Goal: find the pressure at which Al3SbAsP (P3m1) has a lattice parameter c of 10.018 Å, give or take 0.020 Å. Method: PBE in GPAW. The settings we could run are 0, 2, 4, 6 and 8 GPa. Nothing in between was computed.

Run 1 at 0 GPa comes out at 10.107 Å. The value so far is too high. Since pressure usually shortens the lattice parameters, the next run goes to 2 GPa, which gives 10.012 Å. This one is inside the tolerance, and the search ends with two runs.